Which of 14 films that contain arsenic has an ionisation energy of 5.012 eV, within 0.030 eV? The ionisation energy is calculated with PBE+D3(BJ) in CP2K 2026.2, one candidate at a time. Geometries come from a prior relaxation with PBEsol.

Earlier calculations supply the band gap for all candidates, which are listed here.

| candidate | crystal structure | film | band gap (eV) |
|---|---|---|---|
| In5Sb2As3(11-20) | R3m | 6.6 Å | 0.30 |
| Mg2As2O7(110) | C2/m | 15.3 Å | 3.12 |
| Ga3In2As4P(100) | I-4m2 | 6.1 Å | 0.22 |
| AlGa4AsP4(100) | Imm2 | 5.8 Å | 0.31 |
| Al2Ga2SbAs3(11-20) | R3m | 10.2 Å | 0.52 |
| CuAsS(010) | Pnma | 5.6 Å | 0.90 |
| AlGaInAs3(11-20) | P3m1 | 4.1 Å | 1.70 |
| Mg2AsI(11-20) | R3m | 6.6 Å | 1.47 |
| Ga3AsP2(010) | Cm | 17.5 Å | 1.01 |
| Ga2InAs3(110) | Cmc2_1 | 12.0 Å | 0.96 |
| GaIn2As3(11-20) | P3m1 | 8.4 Å | 1.00 |
| In2SbAs(11-20) | R3m | 11.2 Å | 0.60 |
| Ga2InAs2P(11-20) | P3m1 | 8.1 Å | 1.13 |
| LaZnAgAs2(11-20) | P3m1 | 8.6 Å | 0.70 |

Within films that contain arsenic, band gap and ionisation energy mostly rise together in earlier results, with a larger band gap giving a higher ionisation energy. This guides which candidate comes next.

First up is Ga3In2As4P(100), with a result of 4.919 eV.

The result is too low. Next is In5Sb2As3(11-20), whose band gap is larger at 0.30 eV, and it gives 4.759 eV.

In5Sb2As3(11-20) goes the wrong way, which shows that band gap is not all that matters. The search continues from here. Since the value is too low, Al2Ga2SbAs3(11-20) follows, with its larger band gap of 0.52 eV. The result is 4.891 eV.

A straight line through the last two results puts the target at a band gap of about 0.72 eV. Of those left, LaZnAgAs2(11-20) comes nearest (0.70 eV), and it gives 3.784 eV.

With LaZnAgAs2(11-20), the result moves away from the target despite its band gap. The rule of thumb is only a guide, and the search continues. Since the value is too low, AlGaInAs3(11-20) follows, with its larger band gap of 1.70 eV. The result is 5.179 eV.

Linear estimate from the last two results: a band gap of about 1.58 eV. The closest remaining candidate is Mg2AsI(11-20), at 1.47 eV, giving 5.012 eV.

This crystal meets the target within the tolerance, which ends the search.